Using Quantum ESPRESSO with PBEsol, I searched for the biaxial strain in the (11-20) plane at which the strain normal to the plane of Li8HfO6 (R-3) comes to -0.9 %, within 0.2 %. The runs are limited to the following settings: -2.4, -1.2, +1.2 and +2.4 %.

Starting point -2.4 %, result 1.7 %. A crystal that is stretched in a plane usually gets thinner across it. Given that the value is too high, -1.2 % is the sensible next setting, and it gives 0.8 %. The last two runs, joined by a straight line, hit the target at roughly +1.1 %. +1.2 % is the nearest setting I can use, and it gives -0.8 %. Close enough to the target of -0.9 %. Done after three runs.

The table below lists every run so far, oldest first.

```
strain (%)  normal strain (%)
-2.4                      1.7
-1.2                      0.8
1.2                      -0.8
```